For YRh2Si2 (I4/mmm), I searched for the pressure that gives a minimum optical phonon frequency of 136.57 cm⁻¹, within 0.60 cm⁻¹. The runs used r2SCAN in VASP 6.6.1. I can only run it at 0, 2, 4 and 6 GPa.

At 2 GPa, the first result is 140.37 cm⁻¹. That lies above the target. A second run at 4 GPa was needed to find the direction. It gives 144.14 cm⁻¹. From the last two runs, a linear estimate gives about 0.0 GPa. The closest available choice is 0 GPa. The result there is 136.38 cm⁻¹. That result meets the target within the tolerance. No further runs are needed.

Here are all the runs, in the order I made them.

\begin{tabular}{lr}
\hline
pressure (GPa) & min. optical phonon at Γ (cm⁻¹) \\
\hline
2 & 140.37 \\
4 & 144.14 \\
0 & 136.38 \\
\hline
\end{tabular}